**A screen of crystals that contain nitrogen by Young's modulus**

Among 15 crystals that contain nitrogen, we look for one with a Young's modulus of 358 GPa, within 10 GPa, calculating each candidate separately with PET-OMat-S in UPET.

The formation energy of each candidate is known from earlier calculations and is listed below.

| candidate | formation energy (eV/atom) |
|---|---|
| ZrHfTaN3 (P-3m1) | -1.528 |
| ZrTi2N3 (Cmcm) | -1.739 |
| Mg6Zn2PN (P4/mmm) | -0.116 |
| Al3PN2 (I-4m2) | -0.941 |
| Nb2SiN3 (P-3m1) | -0.681 |
| Y2In3N5 (I4/mmm) | -0.563 |
| Hf5PCN3 (Cm) | -1.386 |
| Y2Al3InN6 (C2/m) | -1.005 |
| Zr2Hf2TiN5 (R-3m) | -1.798 |
| GaInSbN (Pm) | 0.084 |
| Ti2NbN3 (P-3m1) | -1.499 |
| Sc4Al2InN7 (R3m) | -1.367 |
| Zr2NCl (P-6m2) | -1.193 |
| Hf2Nb2VN5 (I4/mmm) | -1.285 |
| Mn3Ga2Co3N2 (Pmmm) | -0.266 |

The choice here is guided by earlier results for crystals that contain nitrogen: a higher formation energy mostly comes with a lower Young's modulus.

1. The search begins with Al3PN2. Its Young's modulus is 189 GPa.
2. Since the value is too low, we turn to Zr2Hf2TiN5, with a lower formation energy of -1.798 eV/atom. The result is 357 GPa.

This is the crystal that was sought, and no further candidates need to be checked.